# SiO2 (P6_222): matching a target density by varying the biaxial strain in the (11-20) plane

We searched for the biaxial strain in the (11-20) plane that gave SiO2 (P6_222) a density of 2.576 g/cm³, within 0.005 g/cm³. The calculations used non-SCC DFTB in DFTB+. The available settings were -2, -1, 0, +1 and +2 %. No others could be used.

At 0 %, the first run gave 2.555 g/cm³. So far the result was too low. It is known that stretching a crystal usually lowers its density. That pointed to −1 % as the next setting. The run gave 2.578 g/cm³. The result was close enough to the target of 2.576 g/cm³. The search ended after two runs. An interpolation between the runs placed exactly 2.576 g/cm³ at about −0.91 %.